Candidates are drawn from 16 crystals of space group Pnma, and for each in turn the minimum direct gap is calculated with HSE06@PBE in GPAW. The aim is a value of 1.630 eV, within 0.200 eV. The crystal structures had previously been relaxed with PBE.

The known mean atomic masses of the candidates are as follows.

\begin{tabular}{lr}
\hline
candidate & mean atomic mass (u) \\
\hline
YAlO3 & 32.8 \\
AgS & 70.0 \\
Sr2WO5 & 54.9 \\
LaInO3 & 60.3 \\
PbSnS3 & 84.4 \\
SrSnO3 & 50.9 \\
Zn2BrN & 56.2 \\
SrSnS3 & 60.5 \\
ZrO2 & 41.1 \\
BiF3 & 66.5 \\
SrH2 & 29.9 \\
CaCO3 & 20.0 \\
Al2SiO5 & 20.3 \\
BeAl2O4 & 18.1 \\
Ba2WO5 & 67.3 \\
BiSbSe3 & 113.5 \\
\hline
\end{tabular}

In earlier results for crystals of space group Pnma, those with a higher mean atomic mass have mostly shown a smaller minimum direct gap. The search makes use of this. The first candidate is BeAl2O4, with a minimum direct gap of 7.942 eV. The result exceeds the target. The next candidate is therefore PbSnS3, whose mean atomic mass is higher at 84.4 u, and it yields 1.782 eV. The result falls within the tolerance of the target, so this is the crystal being sought.